Target: uniaxial stress of SiCO4 (I4_1md) equal to 2.57 GPa (tolerance 0.20 GPa). Varied: strain along [110] under uniaxial stress. Method: r2SCAN, VASP. The permitted settings are -2.4, -1.2, +1.2 and +2.4 %. No other values can be requested.

A first calculation at +1.2 % gives 1.29 GPa. +2.4 % is chosen next. The value so far is too low, and more stretching needs more tensile stress. The run with +2.4 % gives 2.64 GPa. The result matches 2.57 GPa within the tolerance. The search ends after two runs.